**Finding the wanted mean nearest-neighbour distance among crystals of space group Cm**

Goal: among 16 crystals of space group Cm, one with a mean nearest-neighbour distance of 2.885 Å, within 0.040 Å. The mean nearest-neighbour distance is calculated per candidate with PBEsol in SIESTA 5.4.2. For guidance we use the mean atomic mass, which is known for all candidates:

| candidate | mean atomic mass (u) |
|---|---|
| MgCd3Te4 | 109.0 |
| Cd2CuGeO4 | 53.1 |
| La3Ag3AuSn4 | 128.4 |
| Ge7Pb3C2 | 96.2 |
| Ni7RuSi8 | 46.0 |
| Zn2CdSe2S | 72.2 |
| WSiSn | 110.2 |
| Al3InB2N6 | 25.1 |
| Al4GaAs5 | 55.2 |
| SiGe | 50.4 |
| Zn4Te2SeS | 78.5 |
| Co2NiCu | 60.0 |
| AlGaIn2Sb3As | 95.8 |
| Zr2TiGeO8 | 35.9 |
| Y2SiGeO7 | 35.5 |
| Ge4Sn3C3 | 68.3 |

Among crystals of space group Cm, a higher mean atomic mass has mostly gone with a larger mean nearest-neighbour distance in earlier results. The search uses this to choose candidates. For Zn2CdSe2S, the first candidate, the calculation gives 2.413 Å. The value is too low. WSiSn, with a higher mean atomic mass of 110.2 u, comes next and gives 2.665 Å. The result falls short of the target. We pick a crystal with a higher mean atomic mass, La3Ag3AuSn4 at 128.4 u, and obtain 2.903 Å. This crystal is the one that was looked for, and the search ends.